# GaAg2BS4 (I-4): finding the share of S replaced by Se that gives the wanted lattice parameter c

For GaAg2BS4 (I-4), which share of S replaced by Se gives a lattice parameter c of 9.861 Å? A result within 0.030 Å counts. We find out with HSE06 in the unnamed code. Pick from 0, 25, 50, 75 and 100 %. Those are the only settings we can run.

The first run, at 25 %, gives 9.704 Å. This is below the target. One point alone shows no direction, so we add a run at 75 %. It gives 10.021 Å. From the last two runs, a linear estimate puts the target at about 50 %. We take 50 %, the closest available. It gives 9.849 Å. This is close enough to the target of 9.861 Å, and we stop after three runs.